Sought: the pressure that gives ZrGeO4 (Cmmm) a mean nearest-neighbour distance of 1.933 Å ± 0.001 Å. Method: PBEsol. Program: VASP. Calculations are available only at 0, 1.5, 3, 4.5 and 6 GPa.

An initial calculation at 0 GPa gives 1.942 Å. It is known that pressure usually brings the atoms closer together. As the value so far is too high, the search continued with 3 GPa. The result was 1.933 Å. This is within the tolerance of the target, and the search ends.